At which pressure does Rb4CuPBr3 (P-6m2) reach a lattice parameter c of 4.257 Å, within 0.004 Å? PBE calculations in GPAW 26.7.0 answer this. Only the settings 0, 0.5, 1 and 2 GPa are available for runs.

A first run at 0 GPa yields 4.269 Å. Pressure usually shortens the lattice parameters. With the value too high, the search moves to 0.5 GPa, which gives 4.250 Å. The target 4.257 Å lies between the results for 0 GPa and 0.5 GPa, but neither is within the tolerance. Closest is 0.5 GPa, with 4.250 Å. A straight line between the two reaches the target at about 0.32 GPa.